# A target maximum zone-centre phonon frequency without LO shift among crystals that contain oxygen

Which of 11 crystals that contain oxygen has a maximum zone-centre phonon frequency without LO shift of 199.48 cm⁻¹? A deviation of up to 20.00 cm⁻¹ is accepted. The maximum zone-centre phonon frequency without LO shift is computed with PBE in SIESTA 5.4.2, for one crystal after another.

Earlier calculations provide the starting data. The table lists the mean nearest-neighbour distance for each candidate.

```
candidate	mean nearest-neighbour distance (Å)
NaInO (half-Heusler)	2.67
MoPbO3 (cubic perovskite)	2.18
LiNbO3 (R-3)	1.95
ZrO2 (P4_2/nmc)	2.09
SrO (rock salt)	2.59
KLi2AuO2 (I4mm)	2.12
BaAg2O2 (P-3m1)	2.53
KIO4 (F-43m)	2.12
Sc2CdO4 (spinel)	2.15
TlO4F (F-43m)	2.14
SrTi2PbO6 (Fm-3m)	2.14
```

For crystals that contain oxygen, earlier results show a trend. Where the mean nearest-neighbour distance is larger, the maximum zone-centre phonon frequency without LO shift is mostly lower. The choice of candidates follows this trend.

Candidate one is ZrO2. It yields 626.87 cm⁻¹.

Since the value is too high, the next crystal needs a larger mean nearest-neighbour distance. SrO has a mean nearest-neighbour distance of 2.59 Å. Its calculated value is 207.77 cm⁻¹.

Its result matches the target of 199.48 cm⁻¹ within the tolerance. This crystal is the one sought.